**Finding a crystal with a chosen work function among films with (111) faces**

Among 10 films with (111) faces, I looked for one with a work function of 4.934 eV, within 0.060 eV. I calculated the work function with r2SCAN in the unnamed plane-wave code, one candidate at a time. The table below lists the mean nearest-neighbour distance of each candidate, taken from earlier calculations.

| candidate | crystal structure | film | mean nearest-neighbour distance (Å) |
|---|---|---|---|
| CeAl3(111) | Cu3Au type | 9.9 Å | 2.88 |
| Al3Sb2(111) | – | 12 Å, Sb at the surface | 2.85 |
| Ac3La(111) | Cu3Au type | 12.6 Å | 3.73 |
| MnPt3(111) | Cu3Au type | 4.5 Å | 2.72 |
| V(111) | bcc | 7.7 Å | 2.38 |
| Cu3Au(111) | Cu3Au type | 8.6 Å | 2.58 |
| NaPb3(111) | Cu3Au type | 8.4 Å | 3.37 |
| PdTe2(111) | Pa-3 | 7.6 Å | 2.66 |
| YPb3(111) | Cu3Au type | 14.1 Å | 3.24 |
| Th2Pb3Bi3(111) | – | 11 Å, Bi at the surface | 3.32 |

The choice of candidates follows earlier results for films with (111) faces: there, those whose mean nearest-neighbour distance is larger mostly have a work function that is smaller.

The search began with Th2Pb3Bi3(111), which gave a work function of 4.113 eV. Since the result was too low, the next candidate needed a smaller mean nearest-neighbour distance. I chose Al3Sb2(111), with 2.85 Å, and got 4.091 eV. The result for Al3Sb2(111) moved away from the target, against the rule of thumb, so the mean nearest-neighbour distance is not all that counts here. I carried on with the search regardless. Since the result was too low, the next candidate needed a smaller mean nearest-neighbour distance. I chose Cu3Au(111), with 2.58 Å, and got 4.875 eV. Since this result is within the tolerance, I stopped here. This is the crystal the search was for.